Using PBEsol in VASP, we searched for the shear strain between [11-20] and [1-100] that brings the band gap of AlGa4P5 (R3m) to 1.42 eV, with a tolerance of 0.03 eV. Our runs are restricted to 0, +2.25, +4.5 and +6.75 %, which means any answer must come from among these points.

We began at +4.5 % and obtained 1.10 eV. As the value fell short of the target and one point could not show the way, we added a run at +6.75 %, which returned 0.89 eV. That step was in the wrong direction, and turning to the other side at +2.25 % gave 1.29 eV. A linear estimate from the latest two points places the target at roughly +0.8 %, and the run at the nearest setting, 0 %, returned 1.44 eV. This lies within the tolerance, so the search ended here after four runs.